**Selection of a crystal with a given refractive index from a set of crystals of three elements**

Among 13 crystals of three elements, the one with a refractive index of 2.37, within 0.03, is sought. The refractive index is calculated for one candidate at a time with r2SCAN in the unnamed code.

The band gap of each candidate, known from earlier calculations, is listed in the following table.

```
candidate  structure  band gap (eV)
Ba3SrO8         Immm            2.9
Ge2Se3S           C2            2.1
Cs2ZrF6        Fm-3m            7.9
NaLiC2          Imm2            3.8
ScInO3           R3c            3.5
Mg3ZnTe4       P-43m            2.4
K2Na3Cl5      I4/mmm            5.6
NaNbO3           R-3            4.6
ThSn2O6        P-31m            4.0
InAlN2         P-4m2            1.5
Ag4Br3Cl       Pm-3m            1.2
NaNbO3          P4mm            2.2
GeSnS4           I-4            2.6
```

Candidates were chosen with reference to earlier results for crystals of three elements, which show that a larger band gap mostly goes with a lower refractive index. The calculation for ScInO3, chosen as the first candidate, gives 2.09. This result is too low, so a crystal with a smaller band gap is taken next: Ge2Se3S, with a band gap of 2.1 eV. It gives 2.49. Since the value is too high, the search moves to a larger band gap. For GeSnS4, with 2.6 eV, 2.28 is obtained. Assuming a linear relation between the last two points, the target corresponds to a band gap of roughly 2.4 eV. Among the candidates left, Mg3ZnTe4 is closest at 2.4 eV, and it yields 2.36. As this value lies within the tolerance of the target, the search among the crystals was concluded with this candidate.